We look for the strain along [010] under uniaxial stress that brings the density of Si2N2O (Cmc2_1) to 2.76 g/cm³, within 0.01 g/cm³, calculating each setting with PBE in VASP. We can only run the calculations at -2.4, -1.2, 0, +1.2 and +2.4 %.

At 0 %, the first result is 2.73 g/cm³.

Our value is too low, and stretching a crystal usually lowers its density. The search therefore moves to -2.4 %, where we get 2.78 g/cm³.

The linear estimate from the last two runs puts the target near -1.4 %. We run at -1.2 %, the closest setting available, and get 2.76 g/cm³.

This meets the target of 2.76 g/cm³ within the tolerance. The search is complete.